# A target transverse speed of sound among crystals of space group I-4m2

The aim is to find, among 12 crystals of space group I-4m2, one with a transverse speed of sound of 4.2 km/s, within 0.1 km/s. Candidates are calculated one by one with rigid-ion Morse in LAMMPS 22 Jul 2025.

Earlier calculations give the volume per atom of each candidate:

```
candidate   volume per atom (Å³)
TiSiO4                     10.17
SiGeO4                      9.58
SiGeSn2O8                  11.22
TiSnO4                     12.32
SnSiO4                     11.08
ZrSi2SnO8                  10.85
CaZn2O3                    13.58
ZrSiGeSnO8                 11.35
MgZn4O5                    11.75
Zr2SiGeO8                  11.37
TiSi2SnO8                  10.46
Zr2TiSiO8                  11.64
```

For crystals of space group I-4m2, earlier results link a larger volume per atom to a lower transverse speed of sound in most cases, which helps pick the next candidate.

MgZn4O5 comes first. Its transverse speed of sound is 2.6 km/s. That is too low, so the next candidate has a smaller volume per atom: TiSiO4, at 10.17 Å³. It gives 4.8 km/s. A straight line through the last two results puts the target at a volume per atom of about 10.60 Å³. TiSi2SnO8 comes nearest among those left, at 10.46 Å³, and gives 4.3 km/s. This crystal meets the target of 4.2 km/s, and the search ends after three runs.